### Selecting from crystals of space group P3m1 that contain carbon a crystal of given formation energy

The question is which of 15 crystals of space group P3m1 that contain carbon has a formation energy of 0.65 eV/atom, to within 0.03 eV/atom. The formation energy is calculated for one candidate at a time with GPAW 26.7.0 at the r2SCAN level. The table below lists the volume per atom of each candidate, taken from calculations carried out previously.

```
candidate    volume per atom (Å³)
HfV2SiC4                   12.154
Ta4SnPbC4                  16.621
HfSi2C3                    12.221
HfTiSi4C6                  11.730
Ru2Mo2CN3                  10.392
Ge5Sn2C                    22.435
Zr2Ge3Pb4C3                22.643
Si3Sn4C                    24.680
TaWSi2C4                   11.868
Si5C3                      12.278
NbSi3C4                    11.310
TiNbWC3                    10.564
Si3Ge3SnC                  19.982
Si3C                       14.780
RuWCN                      10.163
```

Which candidate to try is decided with reference to crystals of space group P3m1 that contain carbon, for which earlier work shows that a larger volume per atom is mostly accompanied by a higher formation energy.

Starting with Ge5Sn2C, one obtains a formation energy of 0.33 eV/atom.

The value lies below the target, and Si3Sn4C, whose volume per atom of 24.680 Å³ is larger, is tried next. The result is 0.65 eV/atom.

This crystal therefore meets the requirement, and the search is complete.